For GaAl3N4 (P-43m), the mean nearest-neighbour distance depends on the pressure. We look for the setting that gives 1.887 Å, within 0.002 Å, using PBEsol+D3 in SIESTA 5.4.2. Only a fixed set of settings can be run: 0, 4, 8, 12 and 16 GPa.

The search begins at 0 GPa, and this run gives 1.898 Å.
Here the result is too high. Since pressure usually brings the atoms closer together, we can tell where to look rather than guess. The next run uses 4 GPa, and it yields 1.886 Å.
The result lies within the tolerance, so no further runs are needed.